**Searching crystals that contain selenium for a given density**

The task is to find, among 11 crystals that contain selenium, one whose density is 5.4 g/cm³ to within 0.1 g/cm³. Each candidate is calculated separately with SevenNet-0 in SevenNet 0.13.0. Below, each candidate is listed with its mean atomic mass, which is known beforehand.

| candidate | structure | mean atomic mass (u) |
|---|---|---|
| Zn2CdSeS2 | Imm2 | 64.4 |
| TaPbSe2 | P-6m2 | 136.5 |
| KNaAg2Se2 | Cm | 72.6 |
| Zr3HfSe8 | I-42m | 90.3 |
| CdPbSe2 | P4/mmm | 119.4 |
| TiZnCu2Se4 | I-42m | 69.5 |
| Mg6TeSeS4 | P3m1 | 40.1 |
| ZnCd3TeSe3 | R3m | 95.9 |
| Cu2ZnSnSe4 | I-4 | 78.4 |
| MgZnSe2 | P-4m2 | 61.9 |
| Cd4Se3S | Pm | 89.8 |

In crystals that contain selenium, as earlier results show, the density is mostly higher where the mean atomic mass is higher. This points to which candidate to take. The first candidate is Zr3HfSe8, with a density of 6.3 g/cm³. The result is above the target. We therefore turn to a crystal with a lower mean atomic mass, namely Cu2ZnSnSe4 (78.4 u), and obtain 5.4 g/cm³. This crystal meets the target of 5.4 g/cm³ within the tolerance, so it is the one we wanted.